### ScNb3Re2 (Imm2): finding the right share of Nb replaced by Ta for a target lattice parameter c

Take ScNb3Re2 (Imm2). Which share of Nb replaced by Ta gives it a lattice parameter c of 7.4838 Å, to within 0.0020 Å? We'll find out by running r2SCAN in the unnamed code. We can't pick any setting we like. We can run at 0, 33.3, 66.7 and 100 %, and only there.

Start with 0 %. It comes out at 7.4959 Å. Too high at the extreme setting. So we can drop that end and look only the other way. 33.3 % is next. The result is 7.4832 Å. That is close enough to 7.4838 Å. The search is done after two runs. If we interpolate between the runs, we'd hit exactly 7.4838 Å at about 31.7 %.